This section searches 13 crystals that contain phosphorus for a band gap of 0.838 eV within 0.100 eV. Each candidate is calculated in turn with rVV10 in Quantum ESPRESSO. For the structures, we rely on a prior relaxation with PBEsol.

We start from the known mean atomic mass of the candidates, listed below.

```
candidate,mean atomic mass (u)
LiBePS4 (I-4),25.0
Zn2PI (R3m),72.2
TaNb3As2P2 (Pmm2),83.9
SnPF (P-6m2),56.2
AuP2I (Pmma),96.5
AlCuAs2P2 (C2),50.4
Mg2PI (R3m),51.6
Ga5As2P3 (I-4m2),59.1
Al2Ga2AsPN2 (Pm),40.9
B2PN (R3m),16.7
LiZnPS4 (I-4),33.1
AlCuBi2P2 (C2),95.1
AuPTeI (Pmc2_1),120.6
```

Earlier results for crystals that contain phosphorus show that those with a higher mean atomic mass mostly have a smaller band gap. This guides the choice of candidates. For the first candidate, Mg2PI, the calculation yields 1.013 eV. To bring the result down, we take a crystal with a higher mean atomic mass, namely Ga5As2P3 at 59.1 u. Its result is 1.140 eV. Contrary to the rule of thumb, Ga5As2P3 takes the result further from the target, which shows that the mean atomic mass is not all that counts. We continue with Zn2PI, whose mean atomic mass is higher at 72.2 u, because the last result is too high. This yields 0.765 eV. This crystal is the one the search looks for, so it ends here.